**Dependence of the minimum direct gap of ZnGeP2 (I-42d) on biaxial strain in the (001) plane**

Sought: the biaxial strain in the (001) plane that gives ZnGeP2 (I-42d) a minimum direct gap of 1.450 eV ± 0.005 eV. Method: AM05. Program: VASP 6.6.1. Calculations are available only at -1.5, -1, -0.5 and 0 %.

An initial calculation at -0.5 % gives 1.409 eV. This is too low. The direction of the dependence is not yet known, so a second run is made at -1 %. It gives 1.440 eV. The value moved toward the target without reaching it, so the setting is taken further, to -1.5 %. Result: 1.453 eV. The deviation from the target 1.450 eV is within the tolerance, so the search stops here.